Choosing the strain along [11-20] under uniaxial stress that gives Ga3InSe4 (P3m1) a wanted band gap

This search concerns Ga3InSe4 (P3m1) and its band gap. The target is 0.449 eV, with a tolerance of 0.020 eV. The setting to vary is the strain along [11-20] under uniaxial stress, and the runs use PBE+D3(BJ) in Quantum ESPRESSO. The only settings that can be computed are -2.4, -1.2, 0, +1.2 and +2.4 %.

We begin with a run at −1.2 %. This gives 0.641 eV. This is too high. With one run, the right direction is unknown. The second run uses 0 %. Its result is 0.545 eV. By a linear estimate, the target lies at about +1.2 %. We take the nearest available setting, +1.2 %. The result is 0.448 eV. The result falls inside the tolerance. The search is complete.